To answer at which biaxial strain in the (110) plane the strain normal to the plane of BaSrHf2O6 (I-42m) reaches -1.1 % within 0.1 %, runs with PBE in Quantum ESPRESSO are carried out. Only the settings -2, -1, +1 and +2 % were available for the runs.

A first run is made at -2 % and gives 1.1 %.
It is known that a crystal that is stretched in a plane usually gets thinner across it. With the present value too high, the next run therefore uses -1 %, which yields 0.6 %.
From a straight line through the last two points, about +2.4 % should reach the target. Running at the nearest setting, +2 %, gives -1.0 %.
This is within the tolerance, so the search ends here.